I ask which of 11 crystals of space group Pc has a formation energy of -1.14 eV/atom, within 0.08 eV/atom, and calculate the formation energy for one candidate at a time with r2SCAN in VASP.

For each candidate, the table gives its mean nearest-neighbour distance from earlier calculations.

```
candidate,mean nearest-neighbour distance (Å)
ZnAg2SiSO3,1.936
TiWO4,2.002
AlGaAg2Te4,2.673
HfTa2NbV2C4,2.141
Li2AlGaSe4,2.436
Ti2SiGe3,2.580
Nb2AsN,2.219
ZnCdSiGeO6,1.876
Li2AlGaTe4,2.660
Na2ZnSiO4,1.834
Li2MgSnSe4,2.539
```

Among crystals of space group Pc, a larger mean nearest-neighbour distance has mostly gone with a higher formation energy in earlier results. I let this guide which candidate to try.

For Li2AlGaTe4, the first candidate, the result is -0.81 eV/atom.

To bring the value down I take Li2MgSnSe4, whose mean nearest-neighbour distance of 2.539 Å is smaller. It yields -1.12 eV/atom.

With this result the crystal matches the target, and I stop.